Required biaxial strain in the (001) plane for a given density of CdTe (zinc blende)

I need the biaxial strain in the (001) plane at which CdTe (zinc blende) has a density of 5.706 g/cm³, with a tolerance of 0.006 g/cm³. To find it I ran Stillinger-Weber calculations in LAMMPS at several settings. I can run the calculation at 0, +0.5, +1 and +1.5 % and at no other setting.

My first setting was 0 %, which gives 5.788 g/cm³. The value so far is too high. Since stretching a crystal usually lowers its density, I moved to +0.5 %, which gave 5.756 g/cm³. A straight line through the last two runs reaches the target at about +1.28 %. The nearest available setting is +1.5 %, which gives 5.694 g/cm³. Somewhere between +0.5 % and +1.5 % the result should pass the target. At +1 %, inside that range, I get 5.725 g/cm³. I have to report that none of the settings fits. +1 % and +1.5 % are neighbours and bracket 5.706 g/cm³, but both are outside tolerance. Of the two, +1.5 % is closer at 5.694 g/cm³. A linear estimate between them gives about +1.31 %.